Search of crystals that contain scandium for a wanted band gap

Which of these 13 crystals that contain scandium has a band gap of 1.6 eV, give or take 0.2 eV? One candidate at a time, PBEsol calculations in VASP answer that.

Based on earlier calculations, the candidates have the following volume per atom:

```
candidate,volume per atom (Å³)
ScAl3Ga4O12 (R3),9.51
ScPdP (half-Heusler),17.35
KScZr2O6 (I-42m),12.72
MgScAu2 (Heusler),18.00
MgSc2HfO6 (R3),11.46
Sc2TlP3 (P-6m2),19.90
Sc2ZrAs2SeS (Pmmm),21.33
ScAl2GaN4 (P-42m),11.61
HoScSb2 (R-3m),26.56
Sr2ScNbO6 (Amm2),13.26
YSc3Al2N6 (C2/m),10.93
ScBN2 (R-3m),8.24
ScHfMn4 (F-43m),13.44
```

For crystals that contain scandium, earlier results suggest that a larger volume per atom usually comes with a smaller band gap, so the choice follows that trend.

The first candidate is KScZr2O6, and its band gap comes out as 3.1 eV. With the last result too high, ScPdP follows (volume per atom 17.35 Å³, which is larger), and it gives 0.6 eV. A straight line through the last two results puts the target at a volume per atom of about 15.50 Å³. Of those left, ScHfMn4 comes nearest (13.44 Å³), and it gives 0.0 eV. Here ScHfMn4 breaks the rule of thumb, moving away from the target, so more than volume per atom matters. With the last result too low, Sr2ScNbO6 follows (volume per atom 13.26 Å³, which is smaller), and it gives 1.6 eV. With that, the search is over, since this crystal meets the target within tolerance.